# Worked example: which of the crystals of two elements has the wanted minimum direct gap

Our target is a minimum direct gap of 1.031 eV, with a tolerance of 0.100 eV. The candidates are 14 crystals of two elements. We compute their minimum direct gaps one by one with r2SCAN in VASP.

We already know the formation energy for every candidate from earlier calculations. They are collected in the following table.

```json
[
  {"candidate": "SiO2", "structure": "fluorite", "formation energy (eV/atom)": -1.7143},
  {"candidate": "SnO2", "structure": "C222_1", "formation energy (eV/atom)": -1.4107},
  {"candidate": "MgS", "structure": "P4_2/mnm", "formation energy (eV/atom)": -1.6341},
  {"candidate": "Cs2Te3", "structure": "Cmc2_1", "formation energy (eV/atom)": -0.9211},
  {"candidate": "Si5Ge", "structure": "I-4m2", "formation energy (eV/atom)": 0.0062},
  {"candidate": "Ca2C", "structure": "antifluorite", "formation energy (eV/atom)": 0.1955},
  {"candidate": "IrAs2", "structure": "P2_1/c", "formation energy (eV/atom)": -0.5740},
  {"candidate": "Nb2O5", "structure": "I4/mmm", "formation energy (eV/atom)": -2.7863},
  {"candidate": "MgF2", "structure": "fluorite", "formation energy (eV/atom)": -3.7163},
  {"candidate": "CdS", "structure": "P3m1", "formation energy (eV/atom)": -0.7958},
  {"candidate": "Li2S", "structure": "P6_3/mmc", "formation energy (eV/atom)": -1.3556},
  {"candidate": "AgCl", "structure": "rock salt", "formation energy (eV/atom)": -0.6213},
  {"candidate": "Si5Ge", "structure": "P31m", "formation energy (eV/atom)": 0.0189},
  {"candidate": "Si7Ge3", "structure": "Imm2", "formation energy (eV/atom)": 0.0106}
]
```

We can use a trend found in earlier results for crystals of two elements. In these crystals, the minimum direct gap is mostly smaller where the formation energy is higher. That guides our choice. We start with Nb2O5. The calculation gives 1.431 eV. This is too high. So we choose a crystal with a higher formation energy: MgS, with −1.6341 eV/atom. It gives 4.080 eV. This is unexpected. The result for MgS is further from the target, although its formation energy pointed the other way. Other factors besides the formation energy must matter. We carry on. We are above the target. We therefore move to a higher formation energy. The candidate Si5Ge (P31m) has 0.0189 eV/atom and gives 1.056 eV. This lies within the tolerance. The search therefore stops at this crystal.